### Locating a target maximum zone-centre phonon frequency without LO shift for LiI (rock salt) by scanning the biaxial strain in the (001) plane

At which biaxial strain in the (001) plane does LiI (rock salt) attain a maximum zone-centre phonon frequency without LO shift of 177.1 cm⁻¹, within 3.0 cm⁻¹? PBEsol calculations in Quantum ESPRESSO address this. We considered exclusively the values -3, -2, -1 and 0 %.

The first run, at 0 %, gives 159.2 cm⁻¹.

An initial calculation at the limit of the range gave a value below the target. Only settings in one direction are therefore left, and −1 % follows with 178.6 cm⁻¹.

Since this matches the target of 177.1 cm⁻¹ within the tolerance, no further runs are needed.